I looked for a crystal with a surface energy of 0.5 J/m², within 0.1 J/m², among 9 films that contain aluminium, working through them one at a time with PBEsol in Quantum ESPRESSO 7.5.

Earlier calculations give the mean nearest-neighbour distance for every candidate, and I have collected these in the following table.

```json
[
  {"candidate": "CaAl2Si2(11-20)", "crystal structure": "P-3m1", "film": "8.3 Å", "mean nearest-neighbour distance (Å)": 2.5639},
  {"candidate": "AlInO3(100)", "crystal structure": "C2/m", "film": "12.6 Å", "mean nearest-neighbour distance (Å)": 1.8485},
  {"candidate": "AlGa4Sb5(11-20)", "crystal structure": "R3m", "film": "8.7 Å", "mean nearest-neighbour distance (Å)": 2.6409},
  {"candidate": "Al2O3(11-20)", "crystal structure": "R-3c", "film": "9.5 Å", "mean nearest-neighbour distance (Å)": 1.8299},
  {"candidate": "MnAlNi2(110)", "crystal structure": "Heusler", "film": "4.0 Å", "mean nearest-neighbour distance (Å)": 2.4158},
  {"candidate": "AlAu2Sn(11-20)", "crystal structure": "P-6m2", "film": "6.1 Å", "mean nearest-neighbour distance (Å)": 2.6373},
  {"candidate": "GaAlN2(11-20)", "crystal structure": "P3m1", "film": "4.7 Å", "mean nearest-neighbour distance (Å)": 1.8437},
  {"candidate": "MnAl12(001)", "crystal structure": "Im-3", "film": "7.4 Å", "mean nearest-neighbour distance (Å)": 2.5936},
  {"candidate": "ZrAlCu2(110)", "crystal structure": "Heusler", "film": "8.7 Å", "mean nearest-neighbour distance (Å)": 2.6294}
]
```

Earlier results for films that contain aluminium show that those with a larger mean nearest-neighbour distance mostly have a lower surface energy, and I used this to guide the choice. I started with MnAlNi2(110), whose surface energy came out at 2.0 J/m². Being too high, the result pointed to a crystal with a larger mean nearest-neighbour distance. That was AlGa4Sb5(11-20), at 2.6409 Å, with a result of 0.6 J/m². This is therefore the crystal the search was meant to find, reached after two runs.